Using PBEsol in VASP, runs at several settings of the pressure are made until the volume per atom of KScAg4O4 (I-4m2) lies within 0.10 Å³ of 12.61 Å³. Calculations are available only at 0, 5, 10 and 20 GPa.

We start at 0 GPa, which gives 15.17 Å³.
Given that pressure lowers the volume per atom and that the present value is too high, the next run uses 5 GPa. Its result is 14.20 Å³.
A straight line through the two latest runs meets the target at roughly 13.2 GPa. The next run is therefore at 10 GPa, the nearest available setting, giving 13.54 Å³.
From a linear estimate through the last two points, the target lies at about 17.0 GPa. The run at the nearest available setting, 20 GPa, gives 12.62 Å³.
With this result inside the tolerance, the search is complete after four runs.

The table below lists all runs described above, in the order in which they were performed.

| pressure (GPa) | volume per atom (Å³) |
|---|---|
| 0 | 15.17 |
| 5 | 14.20 |
| 10 | 13.54 |
| 20 | 12.62 |